Goal: find the pressure at which ZnAu2SiS4 (I-42m) has a lattice parameter c of 11.365 Å, within 0.004 Å. We use PBEsol calculations in the unnamed code. Values are available at 0, 2, 4 and 6 GPa. Other settings have no entries.

The search begins at 4 GPa, with a result of 11.377 Å. The last value was too high. It is known that pressure usually shortens the lattice parameters. The next run therefore uses 6 GPa, and the result is 11.366 Å. This matches the target of 11.365 Å within the tolerance. The search stops after two runs.